## Tuning the bulk modulus of ScN (rock salt) by share of Sc replaced by Al

At what share of Sc replaced by Al does the bulk modulus of ScN (rock salt) reach 214.89 GPa, within 2.00 GPa? To be settled by PBEsol calculations in VASP. Possible settings for the runs: 0, 50, 75 and 100 % only.

At 100 % the result is 263.59 GPa. An end setting was used first and its value is too high. Only one side is left to search, and 75 % comes next, with 241.83 GPa. The last two runs, joined by a straight line, meet the target at roughly 44 %. Using 50 %, the nearest available, gives 226.96 GPa. Still short of the target after the last step, so further in the same direction, to 0 %. Result: 214.16 GPa. Result at 0 % is 214.16 GPa, which is within tolerance. Stopping here, four runs in all.

Summary of the runs above, earliest first.

```
share replaced (%)  bulk modulus (GPa)
100                             263.59
75                              241.83
50                              226.96
0                               214.16
```